The task is to find, among 9 crystals that contain indium, a crystal with a minimum direct gap of 2.66 eV, within 0.10 eV. Candidates are calculated one at a time with revPBE in VASP. All structures were relaxed with PBEsol before these calculations. The table below gives the known mean atomic mass of each candidate.

| candidate | mean atomic mass (u) |
|---|---|
| In2O3 (R-3c) | 55.53 |
| ZnIn2O4 (spinel) | 51.29 |
| GaInO3 (R-3) | 46.51 |
| AlGaIn2O6 (R3) | 42.23 |
| ScInSiGeO7 (P1) | 33.86 |
| CuInS2 (I-42d) | 60.62 |
| Sc2GaInO6 (R3) | 37.04 |
| In2AsP (Pm) | 83.88 |
| Sc2GaIn2N5 (R3m) | 45.93 |

Earlier results for crystals that contain indium show that a higher mean atomic mass mostly comes with a smaller minimum direct gap. This trend guides the choice of candidates.

1. Candidate 1 is Sc2GaIn2N5, and the result is 1.54 eV.
2. This is below the target, so the next candidate has a lower mean atomic mass: Sc2GaInO6, with a mean atomic mass of 37.04 u. It gives 3.60 eV.
3. A straight line through the last two results puts the target at a mean atomic mass of about 41.10 u. Of the remaining candidates, AlGaIn2O6 comes nearest (42.23 u) and gives 2.34 eV.

Outcome of the screening: no match. Expected range of mean atomic mass, from the results and the search rule: 37.04 u to 42.23 u. Untried candidates in that range: none. Closest computed value: 2.34 eV, for AlGaIn2O6.